Among 16 crystals of two elements, we looked for a density of 17.3 g/cm³ to within 0.4 g/cm³, calculating one candidate at a time with PBEsol+D4 in VASP 6.6.1. We used the known mean atomic mass of the candidates, listed here.

```
candidate            mean atomic mass (u)
TiSi2 (Fddd)                         34.7
Cd3Se (I4/mmm)                      104.1
HfO2 (P4_2/nmc)                      70.2
Co2Pd (CdI2 type)                    74.8
ZrB (P4/mmm)                         51.0
PdPt (R-3m)                         150.8
CS2 (Cmce)                           25.4
TiAl (WC type)                       37.4
AlFe (CsCl type)                     41.4
LiCl (rock salt)                     21.2
Li2O (antifluorite)                  10.0
NaCl (CsCl type)                     29.2
ScRu3 (Cu3Au type)                   87.0
BN (P6_3/mmc)                        12.4
InSe (R3m)                           96.9
NbSi (rock salt)                     60.5
```

Earlier results had shown that, for crystals of two elements, the mean atomic mass and density mostly rise together, a higher mean atomic mass going with a higher density. This informed the choice.

The search began with ScRu3. Its density was 10.0 g/cm³. Since the result was too low, we chose PdPt, with a higher mean atomic mass (150.8 u). Its result was 17.3 g/cm³. This crystal met 17.3 g/cm³, which ended the search after two runs.